The task is to determine the strain along a shortest lattice vector under uniaxial stress that brings the minimum direct gap of GaAsP2 (single layer) to 0.260 eV within 0.006 eV. All runs use WC in GPAW. Runs are available only at the following settings: -0.75, 0, +0.75 and +1.5 %.

The first run, at 0 %, gives 0.220 eV. Too low. To establish the direction, the next run is at −0.75 %, which gives 0.181 eV.

By a linear estimate, the target lies at about +0.77 %. Running at the nearest available setting, +0.75 %, gives 0.259 eV. This satisfies the tolerance, so no further runs are needed. Total: three runs.

The following table records each run described above, in the order performed.

| strain (%) | minimum direct gap (eV) |
|---|---|
| 0 | 0.220 |
| −0.75 | 0.181 |
| 0.75 | 0.259 |